# Finding the biaxial strain in the (10-10) plane that gives AuPd (R-3m) the wanted Fermi velocity

This search looks for the biaxial strain in the (10-10) plane that gives AuPd (R-3m) a Fermi velocity of 5.163 ×10⁵ m/s, within 0.004 ×10⁵ m/s. All runs use PBEsol in Quantum ESPRESSO. Only a fixed set of settings is available for runs, namely 0, +1.2, +2.4 and +3.6 %.

Our first run is at +2.4 %, with a result of 5.153 ×10⁵ m/s. The value is too low, but one run does not show the direction. We try +1.2 % next and get 5.128 ×10⁵ m/s. That moved away from the target, so we switch to the other side and try +3.6 %. The result is 5.163 ×10⁵ m/s. That lands within the tolerance, so we are done after three runs.